## Al4Bi2O9 (Pbam): setting the band gap by changing the biaxial strain in the (001) plane

At which biaxial strain in the (001) plane does the band gap of Al4Bi2O9 (Pbam) reach 2.723 eV, within 0.008 eV? Calculations with PBEsol in GPAW answer this. Only the values -1, 0, +1 and +2 % can be sampled in the calculations.

The starting point is 0 %. It gives 2.664 eV. Too low so far. To find the direction, a second run is made at +2 %, giving 2.768 eV.

From a straight line through the last two points, the target lies at about +1.1 %. The run at +1 % gives 2.718 eV. The value is within the tolerance. No further runs are needed. The search took three runs.